The aim is to find the share of In replaced by Y at which AlGa3In4N8 (Pm) has a lattice parameter a of 6.22 Å, to within 0.09 Å. Each run uses PBE in VASP. No setting other than 0, 25, 50, 75 and 100 % is available for a run.

Starting at 25 %, the calculation returns 5.94 Å. A second point is needed, as the first is too low and says nothing about the trend. At 0 % the value is 5.87 Å. The result went the wrong way, so the next setting, 50 %, lies on the other side. It gives 5.97 Å.

The direction was right and the step too short. At 100 %, further on, the value is 6.50 Å. A linear estimate from the last two results puts the target near 74 %. The closest setting available, 75 %, gives 6.03 Å. The target of 6.22 Å falls between the results of the neighbouring settings 75 % and 100 %. Both results lie outside the tolerance, so no setting is found. Of the two, 75 % comes closest, with 6.03 Å. Interpolating linearly gives about 85 %.